Dependence of the density of SiGe (Amm2) on biaxial strain in the (100) plane

This section determines the biaxial strain in the (100) plane at which the density of SiGe (Amm2) reaches 3.79 g/cm³, within 0.01 g/cm³, using Tersoff calculations in LAMMPS 22 Jul 2025. Runs can be carried out at -1.2, 0, +1.2 and +2.4 %, and at no other setting.

Starting at 0 %, the calculation returns 3.93 g/cm³. It is known that stretching a crystal usually lowers its density. As the result so far is too high, the search moves to +1.2 %, where the value is 3.86 g/cm³.

By a linear estimate through the last two points, the target lies at about +2.4 %. The next run therefore uses +2.4 % and gives 3.80 g/cm³. The result therefore matches the target of 3.79 g/cm³ within the tolerance, and no further runs are needed.